The task: find the biaxial strain in the (111) plane at which TaCo3 (Cu3Au type) has a strain normal to the plane of 1.61 %, give or take 0.20 %. Calculations with PBEsol, run in VASP, will answer it. In this tutorial, the only settings we can run are -3, -1.5, +1.5 and +3 %.

To begin, a run at +3 % yields -1.68 %. So far the value is too low. Since a crystal that is stretched in a plane usually gets thinner across it, the next setting should lie on the side this points to, so we try +1.5 %. It gives -0.84 %.

From the last two runs, a linear estimate puts the target at roughly -2.9 %. We take -3 %, the nearest available setting, and obtain 1.69 %. That is within the tolerance of the target, so the search is finished.